The question was at which pressure the maximum zone-centre phonon frequency without LO shift of BaSnO3 (cubic perovskite) reached 698.63 cm⁻¹, within 8.00 cm⁻¹. We answered it with PET-OMAD-S calculations in UPET. The available settings were 0, 5, 10 and 20 GPa. No others could be used.

The search began at 5 GPa, which gave 652.72 cm⁻¹. The value lay below the target. One run could not tell us which way to move. At 20 GPa, we got 767.64 cm⁻¹.

We drew a straight line through the last two results. It hit the target near 11.0 GPa. We ran the closest setting, 10 GPa, and got 694.35 cm⁻¹. The result was close enough to the target of 698.63 cm⁻¹. The search ended after three runs.